### Screening crystals that contain tin for a given elastic constant C11

Using SevenNet with SevenNet-0, we calculate the elastic constant C11 of 13 crystals that contain tin one at a time, until one reaches 335.22 GPa within 10.00 GPa.

For reference, we list the mean nearest-neighbour distance of each candidate. These values come from earlier calculations.

| candidate | structure | mean nearest-neighbour distance (Å) |
|---|---|---|
| BaSnO3 | cubic perovskite | 2.2672 |
| ErAgSn | half-Heusler | 2.9121 |
| Co4SnP | P-6m2 | 2.3822 |
| HfSnSO2 | P4/mmm | 2.3225 |
| SrSn3Te4 | Pm-3m | 3.2789 |
| Sr2TaSnO6 | P4/mmm | 2.2111 |
| Mg2SnSe3 | P-3m1 | 2.8189 |
| Sr2RuSnO6 | P4/mmm | 2.1788 |
| Si3GeSn2C4 | P3m1 | 2.0575 |
| Mg4GeSnO8 | P3m1 | 1.9265 |
| EuSnAsN | P3m1 | 2.4178 |
| Si7SnC8 | P3m1 | 1.9113 |
| SrTi2SnO6 | Fm-3m | 2.1366 |

For crystals that contain tin, earlier results suggest a simple trend: the mean nearest-neighbour distance and the elastic constant C11 tend to move in opposite directions, so a larger mean nearest-neighbour distance mostly means a lower elastic constant C11. We let this trend guide the search.

1. Our starting candidate is Sr2RuSnO6. Its elastic constant C11 turns out to be 241.82 GPa.
2. This is too low, so we turn to a crystal with a smaller mean nearest-neighbour distance: Mg4GeSnO8, whose mean nearest-neighbour distance is 1.9265 Å. It gives 135.04 GPa.
3. The result for Mg4GeSnO8 moved away from the target, against the rule of thumb, so the mean nearest-neighbour distance is not all that counts. We continue the search. We are below the target, and a crystal with a smaller mean nearest-neighbour distance comes next: Si7SnC8, at 1.9113 Å. Its result is 334.61 GPa.

That matches the target of 335.22 GPa, so this is the crystal we wanted, and the search is complete after three runs.